MgZnGeSb2 (P-6m2): mean nearest-neighbour distance against pressure

We look for the pressure that brings the mean nearest-neighbour distance of MgZnGeSb2 (P-6m2) to 2.6417 Å. A deviation of 0.0010 Å is allowed. The method is r2SCAN, in VASP 6.6.1. Runs are possible only at 0, 0.5, 1 and 1.5 GPa.

At 0 GPa, the first run gives 2.6590 Å. The value so far is too high. We know that pressure usually brings the atoms closer together. So the next setting is 1 GPa. It gives 2.6417 Å. The result is close enough to 2.6417 Å. The search ends after two runs.